### Searching single layers that contain sulfur for a target electron affinity

Among 8 single layers that contain sulfur, I search for an electron affinity of 5.02 eV within 0.10 eV, using PBEsol in VASP for one candidate after another. All structures come from an earlier relaxation with PBE.

I list below the band gap of each candidate, as known from earlier calculations.

| candidate | band gap (eV) |
|---|---|
| SiS2 | 3.4 |
| GeSnSe2S2 | 0.3 |
| Sn2Se3S | 0.8 |
| ZrMoS4 | 0.0 |
| Sn4TeSeS2 | 0.6 |
| Sn2Pb2S3O | 1.7 |
| As2S3 | 2.2 |
| Ga6Te2SeS3 | 1.6 |

Among single layers that contain sulfur, those with a larger band gap have mostly shown a smaller electron affinity in earlier results. I relied on this when selecting candidates. For ZrMoS4, the first candidate, I get 6.22 eV. That is too high, so I take a crystal with a larger band gap next: Sn2Se3S, with 0.8 eV. It gives 5.33 eV. To bring the value down, I pick Ga6Te2SeS3, with a larger band gap (1.6 eV), and get 4.09 eV. I am ending the search without a match. From the results so far and the rule that guided the search, the crystal I want should have a band gap between 0.8 eV and 1.6 eV, but none of the untried candidates falls in that range. The closest result was that of Sn2Se3S, at 5.33 eV.